Among 9 films that contain tellurium, one with a net spin moment per atom of 2.01 μB to within 0.04 μB is sought. Candidates are calculated one after another, using PBE in GPAW.

Values of mean nearest-neighbour distance for the candidates, as obtained in earlier calculations, are collected below.

| candidate | crystal structure | film | mean nearest-neighbour distance (Å) |
|---|---|---|---|
| MnFeTe2(10-10) | P-3m1 | 14.4 Å | 2.618 |
| LaCeTeO2(100) | I4mm | 4.1 Å | 2.436 |
| Fe2TeSe(11-20) | P-6m2 | 6.0 Å | 2.350 |
| CrTe(11-20) | NiAs type | 8.2 Å | 2.760 |
| Mn3P2Te(001) | – | 9 Å, Te at the surface | 2.340 |
| MnTe(11-20) | NiAs type | 4.2 Å | 2.763 |
| MnCdTe2(100) | Pmn2_1 | 9.2 Å | 2.720 |
| CrFeTe2(010) | Imm2 | 5.7 Å | 2.605 |
| CrGeTe2(001) | Pnnm | 8.2 Å | 2.755 |

Earlier results show that for films that contain tellurium the net spin moment per atom is mostly larger when the mean nearest-neighbour distance is larger. The choice of candidates follows this trend.

1. The search begins with MnTe(11-20), which gives 2.23 μB.
2. With the value too high, the next choice is MnCdTe2(100), whose mean nearest-neighbour distance of 2.720 Å is smaller. The calculation gives 1.25 μB.
3. From the last two results, a linear estimate locates the target at a mean nearest-neighbour distance of about 2.753 Å. CrGeTe2(001), at 2.755 Å, is the closest candidate left and gives 1.00 μB.
4. The value for CrGeTe2(001) runs counter to the rule of thumb and moves away from the target. Factors other than the mean nearest-neighbour distance evidently contribute, and further candidates are examined. Since the value falls short of the target, the search moves to a larger mean nearest-neighbour distance and takes CrTe(11-20) (2.760 Å). Its result is 1.99 μB.

The value is within the tolerance of the target, so this is the crystal that was looked for, and four runs were needed.